To find which of 10 crystals of three elements came to a minimum direct gap of 4.3 eV, within 0.1 eV, candidates were calculated singly in VASP 6.6.1 with HSE06. Structural relaxation had been done beforehand with r2SCAN. Each candidate's mean atomic mass had been known before the search and is given here.

| candidate | structure | mean atomic mass (u) |
|---|---|---|
| Os2Sb2O7 | Fd-3m | 67 |
| GaInN2 | P3m1 | 53 |
| Al3SbP2 | P3m1 | 44 |
| AlCuO2 | P6_3/mmc | 31 |
| Al2InAs3 | P3m1 | 66 |
| Al2In3As5 | R3m | 77 |
| YBiO3 | P-3m1 | 69 |
| TiSnO4 | I-4m2 | 38 |
| Mg3Cd2O5 | Immm | 38 |
| CdSnO3 | R3m | 56 |

The search was guided by a trend seen earlier for crystals of three elements: where the mean atomic mass was higher, the minimum direct gap was mostly smaller.

For the first candidate, Al2InAs3, the result was 1.7 eV. To raise the value, TiSnO4 was calculated next, its mean atomic mass being 38 u and thus lower. The result was 4.3 eV. The search ended here, since this was the crystal that had been sought.